Which of 8 crystals that contain zirconium has a band gap of 0.50 eV, to within 0.10 eV? To answer this, the band gap is calculated for one candidate at a time, with PBEsol in CP2K 2026.2. The crystal structures had been relaxed beforehand with another method, r2SCAN. The mean atomic mass is already known for every candidate and is listed in the table below.

| candidate | structure | mean atomic mass (u) |
|---|---|---|
| ZrHf3S8 | P2/m | 74 |
| ZrTi3O8 | I-42m | 30 |
| Zr4AgAu | P4/mmm | 112 |
| Sr2ZrTiO6 | I4/m | 41 |
| Zr2NiPtGe2 | P-4m2 | 97 |
| BaCaZrTiO6 | P4mm | 41 |
| Zr4HfN5 | I4/m | 61 |
| LaZrNO2 | I2_12_12_1 | 55 |

Among crystals that contain zirconium, a higher mean atomic mass has mostly gone together with a smaller band gap in earlier results, and this is used to choose among the candidates. Starting with LaZrNO2, we obtain a band gap of 2.12 eV. The result is above the target. We therefore move to a higher mean atomic mass and take Zr4AgAu (112 u), which gives 0.00 eV. Assuming a straight line through the last two results gives an estimated mean atomic mass of 99 u. Of the candidates still open, Zr2NiPtGe2, with 97 u, is closest. It gives 0.45 eV. That matches the target, 0.50 eV, and the search ends here.